Hf2AlGa (Cmmm): finding the biaxial strain in the (010) plane that gives the wanted density

The task is to find the biaxial strain in the (010) plane that brings the density of Hf2AlGa (Cmmm) to 9.873 g/cm³, within 0.010 g/cm³. Calculations with PBE in GPAW answer it. We restrict the search to -1, 0, +1 and +2 %, since the setup allows runs at these settings only.

At 0 %, the first calculation yields 10.052 g/cm³. The result so far is too high. Since stretching a crystal usually lowers its density, the search moves to +1 %, which gives 9.966 g/cm³. A linear estimate from the last two runs puts the target near +2.1 %. We run the nearest available setting, +2 %, and get 9.867 g/cm³. That meets the tolerance, and the search for 9.873 g/cm³ ends here.